Which of 12 crystals that contain aluminium has a density of 5.446 g/cm³, within 0.100 g/cm³? We calculate the density one candidate at a time with LDA in VASP 6.6.1.

The following table gives the known mean atomic mass of every candidate.

| candidate | structure | mean atomic mass (u) |
|---|---|---|
| AlTlSe2 | I4/mcm | 97.33 |
| AlBPN | R3m | 20.69 |
| ScAl | CsCl type | 35.97 |
| MgAl2 | CdI2 type | 26.09 |
| TiTaAl4 | P2/m | 56.12 |
| AlGa3SbP3 | Pmm2 | 56.35 |
| Al2InP3 | I-4m2 | 43.62 |
| Al2BiP | R3m | 73.48 |
| Mg5Al3 | C2 | 25.31 |
| TiAl | R-3m | 37.42 |
| AlGa4Sb5 | R3m | 91.47 |
| YAlGaN3 | P3m1 | 37.94 |

Among crystals that contain aluminium, previous calculations indicate that those with a higher mean atomic mass tend to have a higher density. The search uses this trend.

The search begins with AlBPN. Its calculated density is 3.053 g/cm³. To raise the result, the search moves to a higher mean atomic mass with AlGa3SbP3 (56.35 u), which gives 4.321 g/cm³. A straight line through the last two results puts the target at a mean atomic mass of about 87.99 u. Of the remaining candidates, AlGa4Sb5 comes nearest (91.47 u) and gives 5.423 g/cm³. This crystal meets the target of 5.446 g/cm³ within the tolerance, so the search stops here.